This section describes a search for the biaxial strain in the (010) plane that brings the volume per atom of Si3Ge3N8 (C2) to 10.434 Å³, within 0.030 Å³. All runs use PET-OMat-S in UPET. Calculations are available only at the following settings: -2.4, -1.2, 0, +1.2 and +2.4 %.

Starting at −1.2 %, the value obtained is 10.544 Å³.

With the value too high, the relation that stretching a crystal usually gives it more volume determines the side on which to continue. The run at −2.4 % returns 10.423 Å³. This result is within the tolerance, and the search ends after two runs.